**Screening crystals of space group P4/mmm that contain oxygen for a given density**

Which of 11 crystals of space group P4/mmm that contain oxygen has a density of 4.21 g/cm³, within 0.20 g/cm³? The density is calculated with MACE-MPA-0 in MACE 0.3.16, one candidate at a time. Each candidate is listed below with its known mean atomic mass.

<table>
<tr><th>candidate</th><th>mean atomic mass (u)</th></tr>
<tr><td>InAuO</td><td>109.26</td></tr>
<tr><td>BaSr2Hf3O9</td><td>66.14</td></tr>
<tr><td>BaSn3Pb2O9</td><td>70.12</td></tr>
<tr><td>ZnCuPb2O4</td><td>75.92</td></tr>
<tr><td>KNa2AuO</td><td>59.61</td></tr>
<tr><td>SrZrAl2O6</td><td>32.88</td></tr>
<tr><td>LaLu2YO6</td><td>67.38</td></tr>
<tr><td>La3Al2FeO9</td><td>44.70</td></tr>
<tr><td>Li2NbSbO6</td><td>32.45</td></tr>
<tr><td>Zn2Cd2SO3</td><td>54.45</td></tr>
<tr><td>BaCaGe2O6</td><td>41.87</td></tr>
</table>

Earlier results for crystals of space group P4/mmm that contain oxygen show that those with a higher mean atomic mass mostly have a higher density. This guides the choice of candidate. We start with BaSn3Pb2O9. The calculated density is 8.19 g/cm³. Since the result is too high, Li2NbSbO6 comes next. Its mean atomic mass of 32.45 u is lower. The calculation gives 4.32 g/cm³. This is the crystal that was sought.